Pressure and the volume per atom of BAs (zinc blende)

Calculations with PBE in ABINIT show at which pressure the volume per atom of BAs (zinc blende) comes to 13.16 Å³, within 0.08 Å³. The calculations can be done at 0, 2.5, 5 and 10 GPa only.

The first run, at 10 GPa, gives 13.01 Å³. The value so far is too low. It is known that pressure lowers the volume per atom. The next run therefore used 2.5 GPa and gave 13.65 Å³. Since the target lies between the results at 2.5 GPa and 10 GPa, we choose 5 GPa. This gives 13.42 Å³. Between the neighbouring settings 5 GPa and 10 GPa, the result passes the target of 13.16 Å³. Neither result is within the tolerance. The closest value is 13.01 Å³, from 10 GPa. A straight line between the two points meets the target at about 8.2 GPa.